### AlGaIn2N4 (P3m1): determination of the biaxial strain in the (0001) plane required for a specified strain normal to the plane

The task is to find the biaxial strain in the (0001) plane at which the strain normal to the plane of AlGaIn2N4 (P3m1) reaches −0.348 %, to within 0.060 %. Calculations with PET-MAD-S 1.6 in UPET are used to answer it. Runs are limited to -1, -0.5, +0.5 and +1 %, and no intermediate settings are available.

A first calculation at +1 % yields −0.642 %.

Because a crystal that is stretched in a plane usually gets thinner across it, a value that is too low points towards +0.5 %. That setting is run next and yields −0.318 %. The target is met at +0.5 %, with −0.318 %. The search took two runs.